Let's find a crystal among 10 crystals of space group Pmm2 whose effective electron mass is 0.497 mₑ, within 0.020 mₑ. We run VASP 6.6.1 with r2SCAN on one candidate at a time. These calculations use structures that were relaxed with a different method, PBE. The table below lists the band gap for each candidate, taken from earlier calculations.

| candidate | band gap (eV) |
|---|---|
| Ba2SrZr3O9 | 3.68 |
| Ca2MgCdF8 | 5.46 |
| B4P3N | 0.91 |
| Cd2Hg2SeS3 | 0.30 |
| Mg2HfTiO6 | 3.29 |
| Al3Ga3AsP5 | 1.73 |
| Al4As3P | 1.68 |
| Al2In2SbAsP2 | 0.96 |
| Al4SbAsP2 | 0.86 |
| Ba3HfTi2O9 | 2.55 |

Among crystals of space group Pmm2, earlier results show that a larger band gap mostly comes with a larger effective electron mass. This guides which candidate we try next.

1. We start with Al4SbAsP2, and its effective electron mass comes out as 0.278 mₑ.
2. This is below the target. The next crystal is Ba3HfTi2O9, whose band gap of 2.55 eV is larger. It gives 0.892 mₑ.
3. If we draw a straight line through the last two points, the target sits near a band gap of 1.46 eV. The nearest remaining candidate is Al4As3P, at 1.68 eV, which gives 0.308 mₑ.
4. A straight line through the two latest results crosses the target at a band gap of about 1.96 eV. So we pick Al3Ga3AsP5, with 1.73 eV, and get 0.487 mₑ.

This is the one, so we stop the search here.